Hunting for a particular formation energy among crystals of space group Fm-3m

Calculations with r2SCAN in VASP 6.6.1, made one candidate at a time, are used to find which of 10 crystals of space group Fm-3m reaches a formation energy of −2.00 eV/atom, within 0.06 eV/atom.

The mean nearest-neighbour distance of every candidate is known from earlier calculations and is listed here.

| candidate | mean nearest-neighbour distance (Å) |
|---|---|
| Rb2NbBiO6 | 2.195 |
| TiTaPb2O6 | 2.167 |
| K2CuPbCl6 | 2.699 |
| Cs2SnPbCl6 | 3.023 |
| Ba3WSe6 | 2.820 |
| TiGe2SnO6 | 2.106 |
| CaPbF6 | 2.094 |
| Ba2ZrTiO6 | 2.183 |
| Rb2CuPbBr6 | 2.873 |
| K2PtI6 | 2.977 |

Among crystals of space group Fm-3m, a larger mean nearest-neighbour distance has usually gone hand in hand with a higher formation energy. That pattern steers the search. The first candidate is K2CuPbCl6, with a formation energy of −1.47 eV/atom. That is too high, so the next candidate should have a smaller mean nearest-neighbour distance: Rb2NbBiO6, with 2.195 Å. It gives −1.98 eV/atom. This crystal is the one the search set out to find.